Calculations with PBEsol in VASP tell us at which pressure the volume per atom of Cs3LuBr3Cl3 (R3m) equals 37.591 Å³ within 0.200 Å³. The available runs use 0, 0.5, 1 and 1.5 GPa, and nothing lies in between.

The first run, at 0 GPa, gives 41.556 Å³. At this point the value is too high. The next run uses 0.5 GPa, because pressure lowers the volume per atom, and it gives 40.019 Å³. From a straight line through the last two points, the target lies at about 1.29 GPa. The nearest setting, 1.5 GPa, gives 37.527 Å³. The search ends here, since the result matches 37.591 Å³ within the tolerance.